Which pressure gives Cd (hcp) the wanted volume per atom

At which pressure does the volume per atom of Cd (hcp) reach 18.96 Å³, within 0.10 Å³? We answer this with PBEsol calculations in Quantum ESPRESSO. Only the settings 0, 2, 4 and 8 GPa are available for runs.

The search begins at 0 GPa, with a result of 20.99 Å³. So far the result is too high. It is known that pressure lowers the volume per atom, so 2 GPa is the next setting to try. It gives 20.34 Å³. The last two runs, joined by a straight line, point to about 6.2 GPa. The closest setting we can use is 8 GPa, giving 18.95 Å³. This is within the tolerance, so the search ends.